Choosing the shear strain between [110] and [001] for a target minimum direct gap in MgSe (rock salt)

The task is to find the shear strain between [110] and [001] at which the minimum direct gap of MgSe (rock salt) reaches 1.912 eV, within 0.010 eV. We answer this with PBEsol calculations in CP2K. You can pick from 0, +1.8, +3.6 and +5.4 %, and no other settings are possible for the runs.

The first setting is 0 %, which gives 2.108 eV. The first run, at the outermost setting, gave a value that is too high. With that, the search can only move in one direction. Next comes +3.6 %, with a result of 1.917 eV. That is close enough to 1.912 eV, and the search ends after two runs.